An effective hole mass of 0.427 mₑ, within 0.060 mₑ, is the target for a search among 11 crystals that contain zirconium. The calculations use PBE in the unnamed plane-wave code, one candidate after another.

Earlier calculations give the band gap of each candidate:

| candidate | structure | band gap (eV) |
|---|---|---|
| ZrHf2SnS8 | I-42m | 0.948 |
| ZrHfTi2S8 | P2 | 0.566 |
| Zr3Sn3N8 | Imm2 | 0.900 |
| ZrHf2SnO8 | I-42m | 3.623 |
| ZrHfSn2O8 | Pmmm | 1.785 |
| ZrSiO4 | P2_1 | 2.383 |
| Zr2Sn3O10 | Cmmm | 2.237 |
| SrZrAg2Te4 | Cmm2 | 1.053 |
| ZrHf2SnSe8 | I-42m | 0.442 |
| Zr3HfS8 | P-4m2 | 0.865 |
| Zr2SiGeO8 | I-4 | 3.986 |

Earlier results for crystals that contain zirconium show that those with a larger band gap mostly have a larger effective hole mass. This guides the choice among the candidates.

1. Starting with ZrHfSn2O8, the result is 1.784 mₑ.
2. Too high, so the search moves to a smaller band gap. The choice is ZrHfTi2S8, with 0.566 eV, which gives 0.251 mₑ.
3. Drawing a straight line through the last two results gives a band gap of about 0.706 eV. Zr3HfS8, with 0.865 eV, lies nearest and yields 0.392 mₑ.

With 0.392 mₑ, Zr3HfS8 meets the target of 0.427 mₑ after three runs.